For In8TeSe4S3 (P3m1), the strain along [1-100] under uniaxial stress is varied until the volume per atom is within 0.03 Å³ of 29.09 Å³. The runs use PBE+D3(BJ) in VASP 6.6.1. The available settings are limited to -2, -1, 0, +1 and +2 %.

The search begins at -2 %, which gives 28.69 Å³. The value so far is too low. Since stretching a crystal usually gives it more volume, the next setting is -1 %, which gives 28.82 Å³. From a straight line through the two latest points, the target lies at about +1.1 %. At +1 %, the nearest setting, the result is 29.09 Å³. This meets the target within the tolerance. The search ends after three runs.